Sought here is the biaxial strain in the (0001) plane that gives LiNbO2 (P6_3/mmc) a minimum direct gap of 1.969 eV within 0.010 eV. The values come from LAK in VASP. Prior to these calculations, PBEsol was used to relax the structures. At settings other than -1.5, -0.75, 0, +0.75 and +1.5 %, no runs can be done.

At 0 %, the first run gives 1.921 eV. With the value below target and no direction yet known, a run at +0.75 % follows and yields 1.874 eV. Following a straight line through the last two runs leads to about -0.77 %. At -0.75 %, nearest to that, the result is 1.971 eV. The target of 1.969 eV is met within the tolerance, and the search is complete after three runs.

The table gives every run in order of execution.

| strain (%) | minimum direct gap (eV) |
|---|---|
| 0 | 1.921 |
| 0.75 | 1.874 |
| -0.75 | 1.971 |